Finding the pressure at which RbGeI3 (cubic perovskite) reached the band gap we wanted

The question was at which pressure the band gap of RbGeI3 (cubic perovskite) would reach 0.34 eV, within 0.02 eV, and we answered it with LDA calculations in PySCF. Before any of this, the crystal structures had been relaxed with PBE. Only the settings 0, 0.5, 1, 1.5 and 2 GPa are admissible for the calculations.

We started at 1.5 GPa and got 0.26 eV. The value so far was too low. One point could not tell us the direction, so a second run at 2 GPa was needed, and it gave 0.18 eV. A straight line through the last two runs reached the target at about 1.00 GPa. The nearest setting available was 1 GPa, and it gave 0.34 eV. This result was close enough to the target of 0.34 eV, and the search ended after three runs.